Volume per atom of Si5Ge3 (P-43m) as a function of pressure

At which pressure does the volume per atom of Si5Ge3 (P-43m) reach 21.026 Å³, within 0.020 Å³? Calculations with PBEsol in GPAW answer this. Values are available at 0, 0.5, 1, 1.5 and 2 GPa. Other settings have no entries.

We start at 0 GPa. This gives 21.101 Å³.
The current value is too high. The next setting is 1 GPa, because pressure lowers the volume per atom. The result is 20.861 Å³.
By a straight line through the last two points, the target lies at about 0.31 GPa. Nearest setting: 0.5 GPa. Result: 20.979 Å³.
No available setting works. 0 GPa gives a result on one side of 21.026 Å³ and 0.5 GPa on the other. They are neighbours. Both miss the tolerance. The nearest result is 20.979 Å³, from 0.5 GPa. Interpolating between the two gives about 0.31 GPa.